To identify which of 12 films that contain selenium has a surface energy of 0.46 J/m² within 0.01 J/m², we calculate the candidates one at a time with PET-MAD-S 1.6 in UPET 0.3.1.

For each candidate, the mean nearest-neighbour distance is known from earlier calculations and appears in the table below.

\begin{tabular}{lrrr}
\hline
candidate & crystal structure & film & mean nearest-neighbour distance (Å) \\
\hline
AlAgSeS(010) & Cc & 8.3 Å & 2.3526 \\
ZnHg2Te2Se(100) & Imm2 & 8.8 Å & 2.6225 \\
Li2Se(111) & antifluorite & 3.4 Å & 2.5449 \\
GaInSe2(110) & P4/mmm & 8.6 Å & 2.8034 \\
Pb3Te2Se(11-20) & P-3m1 & 9.1 Å & 2.9586 \\
MgZn3CdSe5(11-20) & R3m & 8.2 Å & 2.4366 \\
Mg4TeSeS2(11-20) & P3m1 & 6.3 Å & 2.4550 \\
Na2Se3(110) & Cmc2\_1 & 5.8 Å & 2.5993 \\
Cd3SeS2(11-20) & P3m1 & 8.5 Å & 2.5056 \\
MgCdSe2(11-20) & R3m & 10.8 Å & 2.5582 \\
MgPbTeSe(11-20) & R3m & 8.5 Å & 2.6989 \\
Zn2TeSe(11-20) & R3m & 4.2 Å & 2.4332 \\
\hline
\end{tabular}

Earlier results for films that contain selenium show that those with a larger mean nearest-neighbour distance mostly have a lower surface energy, and this trend guides the choice among the candidates. The search begins with GaInSe2(110), which yields 0.32 J/m². This is too low, so we turn to a crystal with a smaller mean nearest-neighbour distance: MgCdSe2(11-20), with 2.5582 Å, gives 0.46 J/m². The result identifies this crystal as the one sought.